Calculations with PBEsol in FLEUR MaX-R8.1 are made for one candidate at a time to find which of 11 crystals of two elements has a minimum direct gap of 1.84 eV to within 0.30 eV. Relaxation of the structures had been done separately with r2SCAN.

For guidance, the mean atomic mass of each candidate is known and tabulated here.

| candidate | structure | mean atomic mass (u) |
|---|---|---|
| Al4C3 | R-3m | 20.6 |
| FeSi | P2_13 | 42.0 |
| BeO | P4_2/mnm | 12.5 |
| Sn3N4 | Fd-3m | 58.9 |
| CrSi2 | P6_422 | 36.1 |
| CeO2 | fluorite | 57.4 |
| SiSn | zinc blende | 73.4 |
| CaCl2 | Pnnm | 37.0 |
| LiF | zinc blende | 13.0 |
| YN | P6_3/mmc | 51.5 |
| CaO | rock salt | 28.0 |

The choice of candidates follows a trend seen earlier for crystals of two elements. Where the mean atomic mass is higher, the minimum direct gap is mostly smaller. Starting with SiSn, the calculated minimum direct gap is 0.55 eV. This is too low, so a crystal with a lower mean atomic mass is next: Sn3N4, with 58.9 u. It gives 0.46 eV. Against the rule of thumb, the result for Sn3N4 increased the distance to the target. Mean atomic mass does not account for everything, so further candidates are calculated. Since the result is below target, YN is chosen for its lower mean atomic mass of 51.5 u. It gives 0.90 eV. A straight line through the two latest points meets the target near a mean atomic mass of 35.7 u, so CrSi2 (36.1 u) is chosen. Result: 0.53 eV. The value for CrSi2 went the wrong way, which shows that mean atomic mass is not all that counts. The search proceeds. Since the result is below target, Al4C3 is chosen for its lower mean atomic mass of 20.6 u. It gives 1.95 eV. This crystal meets the target, and no further candidates need to be checked.